**Al2NiPt (Pmn2_1): biaxial strain in the (100) plane needed for a chosen volume per atom**

The question is at which biaxial strain in the (100) plane the volume per atom of Al2NiPt (Pmn2_1) comes to 14.06 Å³, within 0.01 Å³. It is settled by PBE calculations run in VASP. Calculations are available at 0, +0.5, +1 and +1.5 % and at no other settings.

The first run, at +1.5 %, gives 14.30 Å³. Stretching a crystal usually gives it more volume. With the current value too high, that points to +1 %, which gives 14.22 Å³. A straight line through the last two runs reaches the target at about 0.00 %. The nearest available setting is 0 %, which gives 14.06 Å³. Target reached within the tolerance after three runs, so no further runs are needed.